**Search among crystals of three elements for a target band gap**

Among 11 crystals of three elements, we look for one with a band gap of 0.951 eV within 0.100 eV. The band gap is calculated for one candidate at a time with r2SCAN+rVV10 in VASP 6.6.1.

The table below gives the formation energy of each candidate. All values come from earlier calculations.

| candidate | structure | formation energy (eV/atom) |
|---|---|---|
| ThPdSn | half-Heusler | -0.96 |
| Zn4Te3S | Cm | -0.60 |
| Hg5TeSe4 | I-4m2 | -0.20 |
| Si2CO2 | I-4m2 | -1.76 |
| PtMoTe4 | P2/m | -0.16 |
| TiSiC2 | P-4m2 | -0.18 |
| GePb5O8 | P-1 | -1.38 |
| TiAl2W | P4/mmm | -0.17 |
| SiSn3C2 | P3m1 | 0.46 |
| WMo3Te8 | Imm2 | -0.25 |
| MoSnTe4 | P2/m | -0.10 |

For crystals of three elements, earlier results link the formation energy to the band gap. Those with a higher formation energy mostly have a smaller band gap. The search makes use of this trend.

The first calculation, for TiSiC2, gives 0.803 eV. The value lies below the target. The next choice is WMo3Te8, with a lower formation energy of -0.25 eV/atom. It gives 0.892 eV. This value is within the tolerance. The search ends with this crystal, after two runs.